The search covers 11 sheets that contain tungsten. The goal is an energy above the bulk of 0.512 J/m² within 0.007 J/m², calculated for each candidate in turn with PET-OMat-S+D3(BJ) in UPET 0.3.1.

The following table shows, for each candidate, the layer spacing that earlier calculations report.

```
candidate      form  layer spacing (Å)
W3MoSeS7   2 layers              6.195
HfW2O8     3 layers              6.213
WMoTe4     2 layers              6.885
WSe2       4 layers              6.449
W2MoSeS5   2 layers              6.197
W3MoSe2S6  2 layers              6.220
WMoSeS3    2 layers              6.230
WMoO4      2 layers              5.056
Cu2WSe2S2  2 layers              5.159
WS3        3 layers              5.481
WMo2S6     2 layers              6.126
```

We pick candidates with a simple rule that holds for sheets that contain tungsten: a larger layer spacing usually comes with a higher energy above the bulk.

The first candidate is W3MoSe2S6, and its energy above the bulk comes out as 0.544 J/m².

Too high, so you choose WMo2S6, whose layer spacing is smaller at 6.126 Å. The calculation gives 0.508 J/m².

That matches the target of 0.512 J/m², and the search ends after two runs.